### Volume per atom of Si3Ge2SnC2 (P3m1) as a function of biaxial strain in the (0001) plane

We asked at which biaxial strain in the (0001) plane the volume per atom of Si3Ge2SnC2 (P3m1) reaches 17.38 Å³, to within 0.05 Å³, and answered this with PET-MAD-S 1.6 calculations in UPET. Only the settings -2, -1, 0, +1 and +2 % are accessible in these calculations.

Starting at 0 %, we obtain 16.86 Å³.

Our value is too low. We know that stretching a crystal usually gives it more volume, so the next setting to try is +2 %, and it yields 17.41 Å³.

This is within the tolerance of the target, and the search ends here.

An interpolation between the runs places the exact target of 17.38 Å³ at about +1.89 %.